The aim was to find the share of Ta replaced by Sb that brings the lattice parameter c of Ta2O5 (Pmmn) to 3.8687 Å, within 0.0010 Å. The calculations used PBEsol in the unnamed code. The accessible settings are restricted to 0, 6.25, 12.5 and 25 %.

At 12.5 %, the first calculation gave 3.8524 Å. The result fell short of the target. A second run at 0 % was needed to see which way to move, and it gave 3.8687 Å. This meets the tolerance. In total, the search required two runs.